At what biaxial strain in the (001) plane does the mean nearest-neighbour distance of Na2CrInO4 (C2/m) reach 2.1543 Å, within 0.0007 Å? We answer this with PBE calculations in VASP 6.6.1. We can carry out calculations at -1.5, -0.75, 0, +0.75 and +1.5 %, and at no other settings.

We started at +1.5 %, which gives 2.1593 Å. Because stretching a crystal usually moves its atoms apart, a result that is too high calls for a move towards +0.75 %. That run gives 2.1591 Å. That step went the right way but not far enough, so we moved on to 0 %, which gives 2.1573 Å.

Drawing a straight line through the last two results suggests about -1.25 %. The nearest setting we can use is -1.5 %, giving 2.1462 Å. The last two points, joined by a straight line, meet the target at about -0.41 %. We used -0.75 %, the nearest setting, which gives 2.1543 Å. Close enough to 2.1543 Å, so the search is complete.